**Setting the density of states near the Fermi level of ZrTi2 (P6/mmm) by thickness of a film with (10-10) faces**

The aim is to find the thickness of a film with (10-10) faces at which ZrTi2 (P6/mmm) has a density of states near the Fermi level of 1.70 states/eV per atom within 0.06 states/eV per atom, using PBE calculations in Quantum ESPRESSO. Lattice parameters and atomic positions were fixed at the values from a PBEsol relaxation. Runs are available only at 4, 8.1, 12.1 and 16.1 Å.

At 4 Å, the starting point, the result is 2.55 states/eV per atom. With the first run at an end of the range and its result too high, the remaining candidates lie on one side. 8.1 Å is run next and gives 1.70 states/eV per atom. This meets the target of 1.70 states/eV per atom within the allowed deviation. No further runs are needed.